# Searching films with (110) faces for a target ionisation energy

The question is which of 12 films with (110) faces has an ionisation energy of 5.690 eV. A tolerance of 0.080 eV is allowed. Each candidate is calculated one at a time with PBE in VASP 6.6.1. The table gives the band gap for each candidate. These values come from earlier calculations.

| candidate | crystal structure | film | band gap (eV) |
|---|---|---|---|
| InAlN2(110) | I-42d | 8.4 Å | 0.848 |
| CuInS2(110) | I-42d | 7.9 Å | 0.692 |
| In2SbP(110) | – | 9 Å, P at the surface | 0.452 |
| NaBr(110) | rock salt | 10.6 Å | 3.554 |
| Ga2Ag2TeS3(110) | – | 8 Å, Te at the surface | 1.674 |
| CsKTe3(110) | Cmc2_1 | 20.8 Å | 0.576 |
| SiGeSn2(110) | C2/m | 6.1 Å, H-capped | 1.564 |
| MgZn2O3(110) | Cmc2_1 | 9.7 Å | 1.839 |
| LiCl(110) | rock salt | 9.1 Å | 5.037 |
| YSc2AlIn2N6(110) | – | 10 Å, Al at the surface | 0.524 |
| Ga2Ag2S3O(110) | – | 8 Å, O at the surface | 1.092 |
| LiBO2(110) | I-42d | 7.4 Å | 5.444 |

Among films with (110) faces, a larger band gap mostly goes with a higher ionisation energy. Earlier results show this. We use it to pick the next candidate. Ga2Ag2TeS3(110) is calculated first. Its ionisation energy is 5.538 eV. The value falls short of the target. We pick a larger band gap. MgZn2O3(110) has 1.839 eV and yields 5.696 eV. This matches the target of 5.690 eV. The crystal sought is found after two runs.